## Searching among crystals that contain indium for a given Young's modulus

The search concerns 11 crystals that contain indium. The aim is to find one with a Young's modulus of 100.55 GPa ± 2.00 GPa, calculating the candidates one at a time with GFN1-xTB in tblite. Values of the mean nearest-neighbour distance from earlier calculations are given below for all candidates.

```json
[
  {"candidate": "GaInAsP (Pmn2_1)", "mean nearest-neighbour distance (Å)": 2.46},
  {"candidate": "Al2InAsP2 (Cm)", "mean nearest-neighbour distance (Å)": 2.41},
  {"candidate": "In4AsP3 (P3m1)", "mean nearest-neighbour distance (Å)": 2.59},
  {"candidate": "Al4GaInP6 (Cm)", "mean nearest-neighbour distance (Å)": 2.41},
  {"candidate": "AlGa2In2As4P (Cm)", "mean nearest-neighbour distance (Å)": 2.43},
  {"candidate": "In3AsP2 (C222_1)", "mean nearest-neighbour distance (Å)": 2.59},
  {"candidate": "ScIn5N6 (Cm)", "mean nearest-neighbour distance (Å)": 2.08},
  {"candidate": "Ga2In2AsN3 (Pm)", "mean nearest-neighbour distance (Å)": 2.10},
  {"candidate": "InB5As3N3 (Cm)", "mean nearest-neighbour distance (Å)": 1.68},
  {"candidate": "AlGa4InAs2P4 (Cm)", "mean nearest-neighbour distance (Å)": 2.42},
  {"candidate": "ScAlGa6In4N12 (Cm)", "mean nearest-neighbour distance (Å)": 2.01}
]
```

For crystals that contain indium, earlier results indicate that the Young's modulus is mostly lower where the mean nearest-neighbour distance is larger. This serves as a guide.

For the first candidate, Al4GaInP6, the calculated Young's modulus is 88.12 GPa. The value lies below the target. Next comes Ga2In2AsN3, which has a smaller mean nearest-neighbour distance, namely 2.10 Å, and gives 75.00 GPa. Contrary to the expected tendency, Ga2In2AsN3 lies further from the target than before. The mean nearest-neighbour distance alone does not decide the outcome, and the search goes on. Since the value is too low, the search moves to a smaller mean nearest-neighbour distance. InB5As3N3, with 1.68 Å, gives 145.29 GPa. The last two results, taken on a straight line, point to a mean nearest-neighbour distance near 1.95 Å. The next candidate is therefore ScAlGa6In4N12, at 2.01 Å, which gives 100.00 GPa. This crystal is the one sought, and the search ends.